For TeO2 (P4_32_12), we are looking for the biaxial strain in the (001) plane that gives a static permittivity of 24.79 within 0.06. Each run is a PBE calculation in VASP. For now, the set of settings we can run is limited to -1.6, -0.8, 0, +0.8 and +1.6 %.

Starting from 0 %, we get 24.25. That is too low, and one run doesn't tell us which way to go, so we tried +1.6 % next. It gives 24.80. That result falls inside the tolerance, which completes the search. If we interpolate between the runs, a value of exactly 24.79 corresponds to about +1.571 %.